### Volume per atom of Sc2AlGa3N6 (Cm) as a function of pressure

PBE calculations in the unnamed plane-wave code locate the pressure that gives Sc2AlGa3N6 (Cm) a volume per atom of 10.061 Å³, within 0.040 Å³. The available runs cover 0, 1.5, 3 and 6 GPa and no settings in between.

At 0 GPa, the first run yields 10.709 Å³. The current result is too high, and pressure lowers the volume per atom. The search therefore tries 3 GPa next and obtains 10.042 Å³. The result lies within the tolerance, which ends the search after two runs.